The aim here is to find the biaxial strain in the (100) plane at which the band gap of SiO2 (I-42d) comes to 10.458 eV, within 0.020 eV. Each step is a DD-r2SCANH calculation run in VASP 6.6.1. Before these calculations, the structures were relaxed using HSE06, which is not the method used for the values here. Since calculations could be done at -2.4, -1.2, 0, +1.2 and +2.4 % only, the question must be answered among these values.

The first run, at 0 %, gives 10.569 eV. The result lies above the target, and the direction is not yet known, so we add a run at -2.4 %. It gives 10.717 eV.

The step was in the wrong direction. Turning back, we try +1.2 %, which gives 10.468 eV. This is within the tolerance, so the search ends here.

All of the calculations mentioned so far appear below, listed in the order in which they were run.

```
strain (%)	band gap (eV)
0	10.569
-2.4	10.717
1.2	10.468
```